The question was at which share of Au replaced by In the volume per atom of Au (bcc) reached 25.185 Å³, within 0.600 Å³. We answered it with r2SCAN calculations in VASP 6.6.1. The available settings were 0, 25, 50, 75 and 100 %. No others could be used.

A first run at 0 % came out at 17.672 Å³. The first run sat at the edge of the available settings, and its value came out too low. That left one side to search. 25 % came next and gave 18.538 Å³. The last step went the right way but not far enough. The next run was at 50 %. It gave 20.778 Å³. We drew a straight line through the last two results. It hit the target near 99 %. We ran the closest setting, 100 %, and got 26.785 Å³. A straight line through the last two runs reached the target at about 87 %. The nearest available setting was 75 %. It gave 23.679 Å³. 75 % and 100 % were neighbouring settings. The target of 25.185 Å³ lay between their results. Neither result was within the tolerance. The closer one was 75 %, at 23.679 Å³. A straight line between the two results reached the target at about 87 %.